Finding the thickness of a film with (11-20) faces that gives TaNbN2 (P-6m2) the wanted density of states near the Fermi level

Goal: find the thickness of a film with (11-20) faces at which TaNbN2 (P-6m2) has a density of states near the Fermi level of 0.51 states/eV per atom, give or take 0.01 states/eV per atom. Method: PBE in VASP 6.6.1. The geometries used here were relaxed with PBEsol first. Calculations were possible at 4.4, 5.9, 7.3 and 8.8 Å, and at no other settings.

First run at 5.9 Å: 0.54 states/eV per atom. Above target. To see which way to go, the next run is at 4.4 Å, with 0.91 states/eV per atom. That step went the wrong way. Trying 8.8 Å on the other side gives 0.49 states/eV per atom. The results at 5.9 Å and 8.8 Å bracket the target. The run at 7.3 Å, which lies between them, gives 0.51 states/eV per atom. That meets the target of 0.51 states/eV per atom within the tolerance. The search is finished.

For reference, these are all the runs from this search, in the order they were carried out.

| thickness (Å) | DOS within 0.2 eV of the Fermi level (states/eV per atom) |
|---|---|
| 5.9 | 0.54 |
| 4.4 | 0.91 |
| 8.8 | 0.49 |
| 7.3 | 0.51 |